The aim is to find which of 10 crystals that contain tin has a formation energy of -2.2968 eV/atom, within 0.0700 eV/atom. The formation energy is calculated for one candidate at a time with SevenNet-l3i5+D3(BJ) in SevenNet.

From earlier calculations, the volume per atom of each candidate is known. The values are given in the following table.

| candidate | structure | volume per atom (Å³) |
|---|---|---|
| TiSnO3 | P4mm | 13.32 |
| TiSnPb2O6 | P4mm | 13.40 |
| ZrSnPb2O6 | Pmm2 | 14.47 |
| SnH4N2F2 | C2/m | 9.50 |
| MgSnO2 | P2_1/m | 16.07 |
| Sn4Se5S3 | Cm | 24.86 |
| SnS2 | P6_3mc | 22.88 |
| SnSiO4 | C2 | 17.35 |
| CaSnO3 | cubic perovskite | 13.20 |
| TiSnO3 | cubic perovskite | 12.11 |

For crystals that contain tin, earlier results indicate that the formation energy is mostly higher when the volume per atom is larger. This rule guided the next choice.

Starting with CaSnO3, the calculated formation energy is -2.1828 eV/atom. Because the result is too high, TiSnO3 (cubic perovskite) is calculated next, as its volume per atom of 12.11 Å³ is smaller. It gives -2.2505 eV/atom. This crystal is therefore the one that was looked for.